Finding the strain along [010] under uniaxial stress at which MgGeO3 (Cmcm) reaches a wanted volume per atom

Here I determine the strain along [010] under uniaxial stress at which MgGeO3 (Cmcm) reaches a volume per atom of 9.164 Å³, within 0.010 Å³, by calculation with r2SCAN in the unnamed plane-wave code. The settings available to me are 0, +0.75, +1.5 and +2.25 %, and nothing in between.

At 0 % I obtain 9.095 Å³. So far the value is too low. From physics, stretching a crystal usually gives it more volume. I therefore continue with +1.5 %, and the result is 9.192 Å³.

The straight line through the last two runs crosses the target at about +1.07 %. I therefore calculate at +0.75 %, the nearest setting, which yields 9.143 Å³. No setting meets the tolerance. +0.75 % and +1.5 % are neighbours and bracket the target of 9.164 Å³, yet both miss it. I take +0.75 % as the closest, with 9.143 Å³, and note that linear interpolation puts the target at about +1.07 %.

All runs from the steps above are listed below in the order I made them.

```
strain (%)	volume per atom (Å³)
0	9.095
1.5	9.192
0.75	9.143
```